Using HSEsol in VASP, we determined the biaxial strain in the (010) plane required for the minimum direct gap of SrTiO3 (Amm2) to equal 4.08 eV within 0.01 eV. The crystal structures used in these calculations had previously been relaxed with PBE. Runs are available at -2, -1, 0, +1 and +2 % and at no other settings.

The first calculation, at 0 %, gave 3.96 eV. The value is too low, and one point alone does not indicate the direction of the trend. A second run at -2 % gave 3.91 eV.

This moved away from the target. We therefore turned to the opposite side and calculated at +1 %, obtaining 3.98 eV. As the shift was in the right sense but too small, the search continued to +2 %, where the value was 4.08 eV. The result is within the tolerance, and no further runs were needed. In total the search took four runs.